Ga2SeS (P6_3mc): reaching a target minimum direct gap by varying the biaxial strain in the (0001) plane

The minimum direct gap of Ga2SeS (P6_3mc) depends on the biaxial strain in the (0001) plane. Which biaxial strain in the (0001) plane gives 1.626 eV, within 0.030 eV? HSE06@PBE calculations in GPAW are used to find out. The crystal structures come from an earlier relaxation with PBE+D3(BJ). Runs are available only at -0.75, 0, +0.75 and +1.5 %.

Run 1 at 0 % gives 1.991 eV. That is too high. One run does not show which way to go. A second run is made at −0.75 %. It gives 2.185 eV. By a straight line through the last two results, the target lies near +1.41 %. So the next run is at +1.5 %. It gives 1.620 eV. This meets the target of 1.626 eV. No further runs.

The table below gives every run described above, in order.

| strain (%) | minimum direct gap (eV) |
|---|---|
| 0 | 1.991 |
| −0.75 | 2.185 |
| 1.5 | 1.620 |